Which share of Sc replaced by Lu gives ScAuSn (half-Heusler) a maximum zone-centre vibration frequency of 155.60 cm⁻¹? A deviation of up to 4.00 cm⁻¹ is accepted. The maximum zone-centre vibration frequency is calculated with PET-OMAD-S in UPET 0.3.1. Calculations can be done for 0, 25, 50, 75 and 100 % and for no other setting.

At 50 %, the result is 212.79 cm⁻¹. That is too high. One run does not show which way to go, so we try 25 %. This gives 217.92 cm⁻¹. That step made the result worse. Going the other way, to 100 %, gives 154.37 cm⁻¹. The target is 155.60 cm⁻¹, and this result lies within the tolerance. We stop here. By interpolation, the exact target of 155.60 cm⁻¹ lies at about 98.9 %.